At which biaxial strain in its plane does the minimum direct gap of WS2 (single layer) reach 1.731 eV, within 0.020 eV? This is answered here by calculations with r2SCAN in VASP 6.6.1. The data set covers the settings -0.75, 0, +0.75 and +1.5 % and no others.

The first run, at -0.75 %, gives 2.032 eV. The search began at one boundary of the settings, where the value proved too high. Moving to the only side left, it tries +0.75 % and finds 1.821 eV. The last two results, joined by a straight line, reach the target at about +1.39 %. Taking the nearest available setting, +1.5 %, gives 1.726 eV. Since this lies within the tolerance, the search is finished.